Dependence of the lattice parameter c of CdPbS2 (P3m1) on the pressure

This section determines the pressure that brings the lattice parameter c of CdPbS2 (P3m1) to 7.7580 Å, to within 0.0070 Å, using PBE as implemented in ABINIT 10.8.3. Calculations are available only at the settings 0, 1.5, 3 and 4.5 GPa.

Starting at 3 GPa, the calculation produces 7.7129 Å. It is established that pressure usually shortens the lattice parameters. Since the value so far is too low, the search moved to 0 GPa, where the calculation gave 7.8195 Å.

A straight line fitted to the previous two runs crosses the target at about 1.7 GPa. The next calculation uses the closest available setting, 1.5 GPa, and yields 7.7536 Å. This meets the target of 7.7580 Å within the tolerance, and the search concludes after three runs.